In-plane stress of ScBAs2 (Cm) as a function of biaxial strain in the (001) plane

The aim is to establish the biaxial strain in the (001) plane for which the in-plane stress of ScBAs2 (Cm) lies within 0.50 GPa of −5.57 GPa. To this end, runs at several settings were made with PBE in the unnamed plane-wave code. It should be understood that results can be obtained solely at -3, -1.5, +1.5 and +3 %.

Starting at −1.5 %, one obtains −2.46 GPa.

At this stage the result is too high. It is known that more stretching needs more tensile stress, and the search therefore moves to −3 %, where the value is −5.24 GPa. The result is thus close enough to the target, and the search is complete after two runs.